Candidates: 11 films with (11-20) faces that contain nitrogen. Wanted: a minimum direct gap of 2.59 eV, tolerance 0.06 eV. The minimum direct gap is computed candidate by candidate with r2SCAN in VASP 6.6.1. For each candidate, the mean nearest-neighbour distance is already known from earlier calculations. The values are:

```json
[
  {"candidate": "ScGaN2(11-20)", "crystal structure": "P3m1", "film": "10.1 Å", "mean nearest-neighbour distance (Å)": 1.95},
  {"candidate": "GaAlN2(11-20)", "crystal structure": "P3m1", "film": "6.3 Å", "mean nearest-neighbour distance (Å)": 1.84},
  {"candidate": "Ca2BrN(11-20)", "crystal structure": "R-3m", "film": "3.7 Å", "mean nearest-neighbour distance (Å)": 2.40},
  {"candidate": "In3AsPN(11-20)", "crystal structure": "P3m1", "film": "7.9 Å", "mean nearest-neighbour distance (Å)": 2.34},
  {"candidate": "Al2PN(11-20)", "crystal structure": "R3m", "film": "6.9 Å", "mean nearest-neighbour distance (Å)": 1.96},
  {"candidate": "NaCNO(11-20)", "crystal structure": "R3m", "film": "8.6 Å", "mean nearest-neighbour distance (Å)": 1.49},
  {"candidate": "ScAlN2(11-20)", "crystal structure": "P3m1", "film": "10.0 Å", "mean nearest-neighbour distance (Å)": 1.90},
  {"candidate": "InAlN2(11-20)", "crystal structure": "P3m1", "film": "8.3 Å", "mean nearest-neighbour distance (Å)": 1.94},
  {"candidate": "Ga2AsN(11-20)", "crystal structure": "P3m1", "film": "3.6 Å", "mean nearest-neighbour distance (Å)": 1.98},
  {"candidate": "GaInAsN(11-20)", "crystal structure": "R3m", "film": "3.6 Å", "mean nearest-neighbour distance (Å)": 2.09},
  {"candidate": "Al3AsPN(11-20)", "crystal structure": "P3m1", "film": "7.3 Å", "mean nearest-neighbour distance (Å)": 2.10}
]
```

For films with (11-20) faces that contain nitrogen, earlier results link mean nearest-neighbour distance and minimum direct gap. A larger mean nearest-neighbour distance mostly means a smaller minimum direct gap. The next candidate is chosen on that basis. Candidate 1 is GaInAsN(11-20). The calculated minimum direct gap is 1.94 eV. The value is too low, so the search moves to a smaller mean nearest-neighbour distance. ScGaN2(11-20) has 1.95 Å, and its result is 2.27 eV. A straight line through the last two results puts the target at a mean nearest-neighbour distance of about 1.81 Å. GaAlN2(11-20) comes nearest among those left, at 1.84 Å. It gives 2.66 eV. Linear estimate from the last two results: mean nearest-neighbour distance of about 1.86 Å. Nearest remaining candidate: ScAlN2(11-20), 1.90 Å. Result: 2.62 eV. This crystal fits. The search is complete after four runs.